For ScInN2 (C2/m), we ask which biaxial strain in the (001) plane gives a mean nearest-neighbour distance of 2.273 Å, with a tolerance of 0.001 Å, and answer it with r2SCAN runs in VASP 6.6.1. Runs can be performed at 0, +1.5, +3 and +4.5 %, but not at any intermediate setting.

Starting at 0 %, we obtain 2.275 Å.

The first run used an end setting of the range and gave a value that is too high, so only settings on one side remain. We therefore continue with +1.5 %, which gives 2.272 Å. The result falls within the tolerance, and no further runs are needed.